Selection among crystals of space group Fd-3m by volume per atom

We sought, among 13 crystals of space group Fd-3m, one with a volume per atom of 14.60 Å³, within 0.80 Å³. The volume per atom was calculated for one candidate at a time, using PBEsol in VASP. Already known for all candidates, the mean atomic mass is shown below.

```
candidate,mean atomic mass (u)
ZrTaC2,74
CsAlSe2,79
Ni3S4,43
Ti2Sb2O7,41
SnTe2,125
CdPbTe2,144
V3O4,31
Cu3S4,46
MgZnO2,30
NbVC2,42
Y2Mn2Se7,76
Ir,192
MgZn,45
```

Guided by earlier results for crystals of space group Fd-3m, candidates were chosen on the basis that a higher mean atomic mass mostly goes with a larger volume per atom among them. For Cu3S4, the first candidate, the calculated volume per atom is 15.94 Å³. Next, Ti2Sb2O7 was chosen for its lower mean atomic mass of 41 u, since the previous value was too high. It yields 11.87 Å³. Next, Ni3S4 was chosen for its higher mean atomic mass of 43 u, since the previous value was too low. It yields 14.40 Å³. Accordingly, this is the crystal being sought, found after three runs.